## Setting the density of HfN (rock salt) by pressure

Target: a density of 13.937 g/cm³ for HfN (rock salt), to within 0.010 g/cm³, by varying the pressure. Calculations were done with r2SCAN in the unnamed plane-wave code. We can carry out calculations at 0, 1.5, 3 and 4.5 GPa, and at no other settings.

We started at 0 GPa, which gives 13.797 g/cm³. The current value is too low. As pressure raises the density, 1.5 GPa is the sensible next step, and it gives 13.870 g/cm³.

Linearly, the target should lie near 2.9 GPa. The closest setting available is 3 GPa, and it gives 13.941 g/cm³. That meets the tolerance, and the search finishes after three runs.

Every run mentioned above appears in the table that follows, listed in order of calculation.

| pressure (GPa) | density (g/cm³) |
|---|---|
| 0 | 13.797 |
| 1.5 | 13.870 |
| 3 | 13.941 |